## Finding a target shear modulus among crystals that contain potassium

The aim is to find, among 11 crystals that contain potassium, one with a shear modulus of 8.5 GPa (tolerance 1.0 GPa). Each candidate is calculated in turn with PET-OMat-S in UPET.

Earlier calculations give the following mean nearest-neighbour distances for the candidates:

| candidate | structure | mean nearest-neighbour distance (Å) |
|---|---|---|
| K6AsP | P-6m2 | 3.36 |
| KYCr2O6 | P4/mmm | 2.06 |
| K2ReBr6 | Fm-3m | 2.81 |
| K2SiF6 | Fm-3m | 1.99 |
| KMnO2 | I-42d | 2.14 |
| KGeI3 | cubic perovskite | 3.22 |
| KMnP2S7 | C2 | 2.21 |
| K2CdCl4 | I4/mmm | 2.75 |
| KNbH3 | cubic perovskite | 2.20 |
| KPbBi | Imma | 3.53 |
| Rb2KAsF6 | Fm-3m | 2.36 |

In crystals that contain potassium, the mean nearest-neighbour distance and shear modulus have mostly moved in opposite directions in earlier results: a larger mean nearest-neighbour distance, a lower shear modulus. That is used to pick the next candidate.

The first run, for KMnO2, gives 20.8 GPa. Since the value is too high, a larger mean nearest-neighbour distance is needed. Rb2KAsF6, with 2.36 Å, gives 11.7 GPa. The result is too high. K2CdCl4, whose mean nearest-neighbour distance is 2.75 Å and so larger, gives 7.6 GPa. This crystal meets the target within the tolerance. Total: three runs.